Task: find the biaxial strain in the (001) plane at which the volume per atom of SiGeSn2O8 (Imm2) reaches 10.576 Å³, within 0.030 Å³. Calculations with PBE in VASP answer this. The available settings are -3.6, -2.4, -1.2 and 0 %, and nothing in between can be run.

At 0 %, the first result is 10.774 Å³. The value so far is too high. Since stretching a crystal usually gives it more volume, the next setting is -2.4 %. It gives 10.418 Å³. Drawing a straight line through the last two results puts the target at about -1.3 %. The run at -1.2 %, the nearest setting, gives 10.592 Å³. That is within the tolerance of the target, so the search ends.